To find the pressure at which CuPd2Sn (P4/mmm) has a density of 10.50 g/cm³, within 0.02 g/cm³, a series of SevenNet-l3i5 calculations was run in SevenNet. Runs can be performed at 0, 2, 4 and 6 GPa, and at no settings in between.

The search begins at 0 GPa, with a result of 10.33 g/cm³.

At this point the result is too low. It is known that pressure raises the density. This points the search toward 2 GPa, where the value is 10.49 g/cm³. The result lies within the tolerance, and the search is complete after two runs.